Searching crystals that contain sulfur for a wanted minimum direct gap

We look for a crystal with a minimum direct gap of 1.701 eV, within 0.060 eV. There are 11 crystals that contain sulfur to choose from. Each candidate is calculated on its own, with PBE in FLEUR MaX-R8.1. Each candidate has a known mean atomic mass. You find it in the following table.

\begin{tabular}{lr}
\hline
candidate & mean atomic mass (u) \\
\hline
ZrZnTl2S4 (C2/m) & 87 \\
B2TeS2 (I4\_1md) & 43 \\
YAgS2 (R-3m) & 65 \\
LiTaS2 (P6\_3/mmc) & 63 \\
Y3BePS4 (P-43m) & 48 \\
KBiS2 (R-3m) & 78 \\
Ba2HfS4 (I4/mmm) & 83 \\
CdS (zinc blende) & 72 \\
LiNbS2 (P6\_3/mmc) & 41 \\
CaS (rock salt) & 36 \\
Pb2SeS (Pmmn) & 131 \\
\hline
\end{tabular}

Which candidate comes next? For crystals that contain sulfur, earlier results help. A higher mean atomic mass there mostly means a smaller minimum direct gap. The search begins with LiTaS2, which gives 0.754 eV. This is too low. So we pick a crystal with a lower mean atomic mass: CaS, with 36 u. It gives 3.185 eV. From the last two points, a straight line suggests a mean atomic mass near 52 u. We take Y3BePS4, which has 48 u. The result is 1.727 eV. This matches the target of 1.701 eV. The search ends here.